For In2Se3 (P-3m1), I want to know at which strain along [1-100] under uniaxial stress the volume per atom equals 27.162 Å³ to within 0.020 Å³. I run the unnamed code with rVV10 at a series of settings to find out. I can only run calculations at the following settings: -1, 0, +1 and +2 %.

My first calculation was at 0 %. The result is 26.958 Å³. The value so far was too low. Since stretching a crystal usually gives it more volume, I moved to +2 %, on the side this points to, and obtained 27.169 Å³. This meets the target within the tolerance, so I concluded the search after two runs.